On the biaxial strain in its plane required for a given minimum direct gap of Bi2S3 (single layer)

I searched for the biaxial strain in its plane that gives Bi2S3 (single layer) a minimum direct gap of 1.301 eV, accepting a deviation of 0.008 eV. All runs used PBEsol with ABINIT. No settings other than 0, +1.2, +2.4 and +3.6 % can be used for the runs.

At 0 %, the calculation gives 1.404 eV. With the first run at the end of the available range giving a value that is too high, all remaining settings lie on one side of it. Of these, +1.2 % is tried next and gives 1.361 eV. A straight line through the last two runs reaches the target at about +2.9 %. The nearest available setting is +2.4 %, which gave 1.306 eV. This meets the target within the tolerance. The search is complete after three runs.